Aim: find the pressure at which Co3Pt (Cu3Au type) has a lattice parameter a of 3.63 Å, within 0.01 Å. Calculations with SevenNet-l3i5 in SevenNet. Runs can be set up at 0, 5, 10, 15 and 20 GPa. Intermediate settings are not possible.

Initial setting 0 GPa. Result: 3.65 Å. The value is too high. Pressure usually shortens the lattice parameters, so the search moves to 10 GPa, which gives 3.60 Å. The last two runs, joined by a straight line, put the target near 4.0 GPa. At 5 GPa, the nearest setting, the result is 3.63 Å. The target was 3.63 Å, and this result is within tolerance. Done.